There are 12 candidates, all films with (100) faces that contain lead. The goal is a surface energy of 0.58 J/m², with a tolerance of 0.07 J/m². Calculations use PBE in GPAW 26.7.0, one crystal at a time.

Earlier calculations supply the mean nearest-neighbour distance for each candidate. The table below gives them.

| candidate | crystal structure | film | mean nearest-neighbour distance (Å) |
|---|---|---|---|
| Pb5Se4S(100) | Immm | 4.4 Å | 2.82 |
| Si2PbC3(100) | Imm2 | 8.2 Å | 1.91 |
| Pb3TeSe2(100) | Immm | 6.4 Å | 2.90 |
| Hf2SiPb(100) | Pmn2_1 | 4.0 Å | 2.76 |
| CaPbB4C4(100) | I422 | 8.1 Å | 1.72 |
| AuRhPb4(100) | I422 | 10.7 Å | 2.86 |
| Na6PbO5(100) | I4mm | 3.9 Å | 2.16 |
| K2PbPCl(100) | Cmmm | 9.8 Å | 2.94 |
| CaPbO2(100) | Pmma | 7.4 Å | 2.28 |
| Si2Ge3Pb(100) | I-4m2 | 4.1 Å | 2.55 |
| PbSbBrO2(100) | I4mm | 5.9 Å | 2.36 |
| CaTiBePb2(100) | P4/nmm | 9.0 Å | 2.67 |

The choice is guided by earlier results for films with (100) faces that contain lead. There, a larger mean nearest-neighbour distance usually means a lower surface energy.

First up: K2PbPCl(100), with a calculated surface energy of 0.06 J/m². The result is too low. Next is CaTiBePb2(100), with a smaller mean nearest-neighbour distance (2.67 Å). It gives 0.61 J/m². This is the crystal sought. The search ends.